For BaCuF4 (Cmc2_1), I'm looking for the biaxial strain in the (001) plane that gives a density of 4.908 g/cm³ ± 0.009 g/cm³, using PBE in VASP 6.6.1. For this check, the available settings are -1.5, 0, +1.5 and +3 %, so the answer has to come from one of those.

At 0 % the result is 5.033 g/cm³. Stretching a crystal usually lowers its density. Given that the value is too high, +1.5 % is the sensible next setting, and it gives 4.973 g/cm³.

A straight line through the last two runs reaches the target at about +3.1 %. The nearest available setting is +3 %, which gives 4.913 g/cm³. Close enough to the target of 4.908 g/cm³. Done after three runs.

Below is the full list of runs, in the order I made them.

| strain (%) | density (g/cm³) |
|---|---|
| 0 | 5.033 |
| 1.5 | 4.973 |
| 3 | 4.913 |